## Thickness of a film with (110) faces as a means of setting the band gap of CdSe (zinc blende)

This entry records the search for the thickness of a film with (110) faces at which the band gap of CdSe (zinc blende) reaches 2.01 eV, within 0.04 eV. Each run is a PBE calculation performed in CP2K. Calculations are available only at the following settings: 4.4, 6.6, 8.8 and 11 Å.

The search begins at 6.6 Å, where the result is 1.52 eV. This is below the target. Since a single run does not show which direction to take, a second run is made at 8.8 Å. It gives 1.39 eV. As the last step increased the distance from the target, the direction is reversed and a run at 4.4 Å follows. It yields 2.01 eV. The deviation from the target is within the tolerance, and the search stops here.